This section determines which biaxial strain in the (0001) plane brings the volume per atom of YOs2 (P6_3/mmc) to 18.336 Å³ within 0.020 Å³, using r2SCAN in VASP. Calculations are available only at 0, +1.2, +2.4 and +3.6 %.

The search starts at 0 %, where the result is 17.883 Å³. It is known that stretching a crystal usually gives it more volume. Given a result that is too low, the search continued with +2.4 %, which gave 18.131 Å³. From a linear estimate through the last two points, the target lies at about +4.4 %. The next run therefore uses +3.6 % and gives 18.329 Å³. This lies within the tolerance, and the search ends after three runs.

All runs described in this section are collected in the following table, in the order in which they were performed.

```
strain (%)  volume per atom (Å³)
0                         17.883
2.4                       18.131
3.6                       18.329
```